Which biaxial strain in the (100) plane gives Zr5HfC6 (C2/m) the wanted volume per atom

We search for the biaxial strain in the (100) plane that brings the volume per atom of Zr5HfC6 (C2/m) to 12.751 Å³, allowing 0.020 Å³, using PET-OMAD-S in UPET. The setting can take the values 0, +0.75, +1.5 and +2.25 %, and runs at intermediate settings are not possible.

The first run, at 0 %, gives 12.642 Å³. The value so far is too low. Since stretching a crystal usually gives it more volume, the next run moves to +1.5 %. It gives 12.869 Å³. The straight line through the last two results meets the target at roughly +0.72 %. Running at the nearest setting, +0.75 %, gives 12.750 Å³. The result is close enough to 12.751 Å³, and no further runs are needed.